Formation energy across crystals of space group Pmn2_1: searching for a target value

To find which of 17 crystals of space group Pmn2_1 has a formation energy of -0.33 eV/atom within 0.08 eV/atom, I calculated the formation energy for one candidate at a time with PBEsol in VASP. From earlier calculations we already know the mean nearest-neighbour distance of each candidate:

\begin{tabular}{lr}
\hline
candidate & mean nearest-neighbour distance (Å) \\
\hline
Cu2HgSiS4 & 2.2275 \\
GaCd2AgS4 & 2.3677 \\
RuWP2 & 2.4293 \\
Ti2NiPtSi2 & 2.4234 \\
CoRuSiGe & 2.3575 \\
Ga6CoIr & 2.3738 \\
MnFeNi2P2 & 2.1947 \\
GaIn2Sb2As & 2.6129 \\
GaAlP2 & 2.3581 \\
Li2MnAlO4 & 1.8269 \\
TiCoGe2 & 2.4364 \\
SnSiO4 & 1.8615 \\
NiCu2Sn & 2.5630 \\
SrCaH4 & 2.3365 \\
TiAl2Pt & 2.6858 \\
ZnCu2GeS4 & 2.2591 \\
HfTiN & 2.1225 \\
\hline
\end{tabular}

Earlier results for crystals of space group Pmn2_1 show that those with a larger mean nearest-neighbour distance mostly have a higher formation energy. That is a useful guide when choosing the next candidate.

Starting with CoRuSiGe, the result is -0.42 eV/atom.

To bring the value up, the next candidate needs a larger mean nearest-neighbour distance. That is Ga6CoIr, with 2.3738 Å, which gives -0.34 eV/atom.

So this crystal is the one, found after two runs.